## Searching among crystals of space group I4_1md for a target maximum zone-centre phonon frequency without LO shift

We screen 13 crystals of space group I4_1md for a maximum zone-centre phonon frequency without LO shift of 743.38 cm⁻¹, allowing 20.00 cm⁻¹, with sequential PBE calculations in VASP. All candidates come with a known mean atomic mass, given in the following table.

| candidate | mean atomic mass (u) |
|---|---|
| TiSiO4 | 23 |
| SnSiO4 | 35 |
| NbAs | 84 |
| Ga2TeS2 | 66 |
| NbN | 53 |
| TiSnO4 | 38 |
| YTaO4 | 56 |
| VCrO4 | 28 |
| TaAs | 128 |
| NaLuSeS | 77 |
| CaMgHN | 20 |
| Y2TeS2 | 74 |
| NbNO | 41 |

The choice of candidates follows a trend seen in earlier results for crystals of space group I4_1md. In these, a higher mean atomic mass usually comes with a lower maximum zone-centre phonon frequency without LO shift. Our first calculation, for NbN, gives 570.53 cm⁻¹. A lower mean atomic mass should raise the result, so we calculate TiSnO4, with 38 u, and find 730.00 cm⁻¹. With this result inside the tolerance, the search identifies this crystal and concludes after two runs.